Which strain along [1-100] under uniaxial stress brings the volume per atom of Ca3Ag3AsP2 (P-6) to 19.325 Å³, give or take 0.010 Å³? The calculations below, done with PBEsol in Quantum ESPRESSO 7.5, settle it. Settings other than -3, -2, -1 and 0 % could not be run, so only those values are covered.

First try: 0 %, which gives 19.604 Å³. So far the result is too high, and stretching a crystal usually gives it more volume. That points to −2 %, and running it gave 19.414 Å³. Linearly, the last two runs point to about −2.9 %. I used −3 %, the nearest setting, and got 19.321 Å³. With that, the target is met within tolerance and no further runs are needed.